**Selecting among crystals that contain tin a crystal with a chosen elastic constant C33**

Our question is which of 15 crystals that contain tin has an elastic constant C33 equal to 69.46 GPa, within a tolerance of 10.00 GPa. We answer it by calculating one candidate at a time, with MACE-MPA-0 in MACE. Earlier calculations have already given the mean nearest-neighbour distance of every candidate. These values are collected in the following table.

| candidate | structure | mean nearest-neighbour distance (Å) |
|---|---|---|
| BaAl2SnO6 | R3 | 1.9979 |
| Cs4TiSnI12 | R-3m | 3.1570 |
| Mg2ZrSnO6 | P4/mmm | 2.1759 |
| MgInAu2Sn | P-6m2 | 2.8135 |
| WSn2 | P6_422 | 2.9020 |
| LiSn2SbO6 | R3 | 2.0923 |
| BaSn2PbO6 | P4/mmm | 2.2433 |
| ScCuSn2O6 | R3 | 2.0578 |
| Ge3Sn2Te4Se | R3m | 2.8965 |
| Ti2GeSnO6 | P4/mmm | 2.1139 |
| HgSnSe2 | R-3m | 2.9563 |
| Sn3SeS2 | P-3m1 | 2.9488 |
| MoSn2 | P6_422 | 2.8805 |
| Sr3Ru2SnO9 | P4/mmm | 2.1671 |
| CuPdSn2 | P-3m1 | 2.6953 |

Earlier results for crystals that contain tin show that those with a larger mean nearest-neighbour distance mostly have a lower elastic constant C33. We use this trend to guide our choice.

A first calculation is made for MgInAu2Sn. The result is 104.04 GPa.

The result lies above the target. We therefore turn to HgSnSe2, which has a larger mean nearest-neighbour distance of 2.9563 Å, and obtain 69.32 GPa.

This crystal therefore meets the target of 69.46 GPa, and the search is complete. It took two runs.